Which of 9 crystals that contain oxygen has a band gap of 2.4 eV, within 0.1 eV? We answer this one candidate at a time. Each calculation uses HSE06@PBE in GPAW. The geometry of each crystal was first relaxed with PBE.

We already know the mean atomic mass of every candidate. The table lists these values.

| candidate | structure | mean atomic mass (u) |
|---|---|---|
| NaSn2BiO6 | C2/m | 57 |
| LaNbO4 | P-4m2 | 49 |
| BaSn2PbO6 | Fm-3m | 68 |
| SiGeN2O | Cc | 29 |
| HgSO4 | F-43m | 49 |
| SiSn2CO8 | C2 | 34 |
| Cd2B2O5 | P-1 | 36 |
| KTaO3 | Amm2 | 54 |
| SiGe3O8 | P2/m | 31 |

For crystals that contain oxygen, mean atomic masses and band gaps mostly move in opposite directions in earlier results. So a higher mean atomic mass points to a smaller band gap. The choice follows this rule. We start with Cd2B2O5. The result is 4.1 eV. Too high. The next candidate needs a higher mean atomic mass. We take BaSn2PbO6, at 68 u. The result is 2.4 eV. This crystal is the one we were looking for. The search ends.